To find which of 14 crystals of two elements has a density of 5.47 g/cm³ within 0.20 g/cm³, I calculated the candidates one by one with revPBE+D3(BJ) in CP2K. The table below gives the known mean atomic mass for every candidate.

| candidate | structure | mean atomic mass (u) |
|---|---|---|
| LaGa2 | P6/mmm | 92.8 |
| CdS | rock salt | 72.2 |
| ZnSe | wurtzite | 72.2 |
| CdSe | wurtzite | 95.7 |
| BP | wurtzite | 20.9 |
| SrCa | Pmmm | 63.8 |
| SnS2 | P6_3mc | 60.9 |
| SnO2 | Imma | 50.2 |
| CdS | wurtzite | 72.2 |
| AgSe3 | Im-3m | 86.2 |
| MgB2 | P6/mmm | 15.3 |
| ZnF2 | rutile | 34.5 |
| HgSe | wurtzite | 139.8 |
| CdTe | zinc blende | 120.0 |

I picked the next candidate using a trend seen in earlier results for crystals of two elements, where those with a higher mean atomic mass mostly also have a higher density.

For the first candidate, SnS2, the calculation gives 4.67 g/cm³.

Since the result falls short of the target, the next candidate has a higher mean atomic mass. I took ZnSe (72.2 u) and obtained 5.34 g/cm³.

The search therefore ends here, with this crystal as the one sought.